Searching crystals that contain nitrogen for a target Fermi velocity

Calculations with HSE03 in the unnamed code are run on one candidate at a time to find which of 8 crystals that contain nitrogen has a Fermi velocity of 6.6 ×10⁵ m/s, within 0.1 ×10⁵ m/s. The following table lists the candidates together with their mean nearest-neighbour distance, which earlier calculations had already provided.

```
candidate      mean nearest-neighbour distance (Å)
HfW2N (Cmmm)                                  2.14
InCd2N (R-3m)                                 2.55
HfTi2N (Cmmm)                                 2.10
WN (WC type)                                  2.18
HfMo2N (Cmmm)                                 2.14
Mg2InN (R-3m)                                 2.39
InCu2N (R-3m)                                 2.27
Zn2InN (R-3m)                                 2.36
```

Since earlier results for crystals that contain nitrogen show that those with a larger mean nearest-neighbour distance mostly also have a higher Fermi velocity, the mean nearest-neighbour distance served as a guide in choosing the next candidate.

A first calculation, for Mg2InN, returns 6.1 ×10⁵ m/s. The value falls short, so InCd2N is calculated next, as its mean nearest-neighbour distance of 2.55 Å is larger. This gives 6.6 ×10⁵ m/s. This crystal is therefore the one the search was looking for, found after two runs.